Crystals of space group P1 screened by formation energy

The aim was to find which of 10 crystals of space group P1 had a formation energy of −2.02 eV/atom, within 0.09 eV/atom. The formation energy was calculated for one candidate at a time with PBE in the unnamed plane-wave code.

Before the search, the volume per atom of each candidate was already known from earlier calculations:

| candidate | volume per atom (Å³) |
|---|---|
| YAl6InO12 | 11.1 |
| SiGe2SnO8 | 16.5 |
| Al3Ga2InN6 | 11.8 |
| ZrW3O8 | 10.8 |
| Al5InSbAs3P2 | 24.4 |
| LuTaO4 | 12.9 |
| Al3In3Sb2AsP3 | 26.7 |
| CaAlGa3O7 | 13.7 |
| Sn4S3O5 | 16.5 |
| Mg2ZnCdTe4 | 33.6 |

Among crystals of space group P1, a larger volume per atom mostly went with a higher formation energy in earlier results, and the search made use of this.

1. The first candidate was Al3Ga2InN6, with a formation energy of −0.79 eV/atom.
2. The value exceeded the target, so the search moved to a smaller volume per atom, taking ZrW3O8 (10.8 Å³). It gave −1.98 eV/atom.

With this, the crystal matching −2.02 eV/atom had been found, after two runs.